We run CP2K with PBE at several values of the share of Si replaced by Zn until the density of states near the Fermi level of TiNbSi4 (F222) lies within 0.010 states/eV per atom of 0.544 states/eV per atom. The structures come from a prior relaxation with PBEsol. Runs are possible only at 0, 4.17, 6.25 and 25 %, and the search therefore stays within this set.

We begin with a run at 0 %. It gives 0.276 states/eV per atom. With the first setting at the edge of the range and its value too low, the search has only one direction to go. It proceeds to 6.25 %, which gives 0.283 states/eV per atom. The last step goes the right way but not far enough, so we continue to 25 %. It gives 0.541 states/eV per atom. The value falls within the tolerance. We stop the search.